### Choosing among films that contain arsenic by their ionisation energies

Which of 14 films that contain arsenic has an ionisation energy of 5.873 eV, within 0.030 eV? The ionisation energy is calculated with PBE0@PBE in GPAW, one candidate at a time. These calculations use structures that had already been relaxed with r2SCAN.

The table below lists the band gap of every candidate, taken from earlier calculations.

| candidate | crystal structure | film | band gap (eV) |
|---|---|---|---|
| In2AsP(11-20) | P3m1 | 4.2 Å | 3.251 |
| AlGaInAs3(010) | Imm2 | 10.3 Å | 2.060 |
| AlAs(110) | – | 12 Å, As at the surface | 2.332 |
| Al2BAsP2(100) | Imm2 | 3.7 Å | 3.397 |
| Ga3AlAs4(11-20) | P3m1 | 6.0 Å | 2.219 |
| BaCdAsF(100) | P4/nmm | 6.6 Å | 1.966 |
| Al4SbAs2P(11-20) | P3m1 | 8.2 Å | 2.629 |
| Ga3As2P(100) | I-4m2 | 6.0 Å | 1.634 |
| Al3SbAs2(110) | – | 12 Å, Sb at the surface | 1.706 |
| Al2GaInSbAs3(010) | Cm | 4.2 Å | 2.997 |
| Al2GaAs3(11-20) | P3m1 | 10.1 Å | 2.100 |
| B3Sb2As(100) | Imm2 | 7.2 Å | 1.742 |
| GaB2As3(100) | Imm2 | 3.6 Å | 2.923 |
| AlIn2AsP2(010) | Cm | 8.2 Å | 2.704 |

For films that contain arsenic, earlier results show that band gap and ionisation energy mostly rise together: a larger band gap usually means a higher ionisation energy. The choice follows from this.

The first candidate is Al2GaInSbAs3(010), with an ionisation energy of 6.031 eV.

Too high. A smaller band gap should help, so the next candidate is GaB2As3(100), with a band gap of 2.923 eV. It gives 6.075 eV.

Contrary to expectation, the result for GaB2As3(100) lies further from the target. The band gap is only a rough guide, and we continue. To bring the value down, we pick a crystal whose band gap is smaller: AlIn2AsP2(010), at 2.704 eV. The result is 6.040 eV.

A straight line through the last two results puts the target at a band gap of about 1.659 eV. Among the remaining candidates, Ga3As2P(100) comes nearest, with 1.634 eV, and gives 5.879 eV.

This crystal meets the target of 5.873 eV within the tolerance, so it is the one we wanted.